Using VASP 6.6.1 at the PBE0 level, we calculate the band gap of 12 crystals that contain antimony one at a time until a value of 1.385 eV, within 0.050 eV, is found. Prior to these calculations, all structures were relaxed using PBEsol.

For each candidate, the mean atomic mass is available in advance and is shown below.

| candidate | structure | mean atomic mass (u) |
|---|---|---|
| Al4SbAs2P | Aem2 | 51.3 |
| Al5SbAsP3 | Pm | 42.5 |
| TaNbSb2 | Imm2 | 129.3 |
| Al4SbAs3 | P3m1 | 56.8 |
| Al4BiSbP2 | Pmm2 | 62.6 |
| In6SbAsP4 | Cm | 84.1 |
| Mg3Sb2 | P-3m1 | 63.3 |
| AuSbO2 | P3m1 | 87.7 |
| NbFeSb | half-Heusler | 90.2 |
| GdPtSb | half-Heusler | 158.0 |
| InAlSb2 | F-43m | 96.3 |
| Al6Sb2AsP3 | C2 | 47.8 |

For crystals that contain antimony, earlier data suggest that the band gap is mostly smaller where the mean atomic mass is higher, which is used to direct the search. Mg3Sb2 is calculated first and gives 1.238 eV. Since the result lies below the target, the next candidate should have a lower mean atomic mass. The choice is Al4SbAs3 (56.8 u), giving 2.072 eV. The result is above the target, so Al4BiSbP2, with a higher mean atomic mass of 62.6 u, is calculated next and gives 1.430 eV. The result agrees with 1.385 eV within the tolerance, so this crystal is the one sought.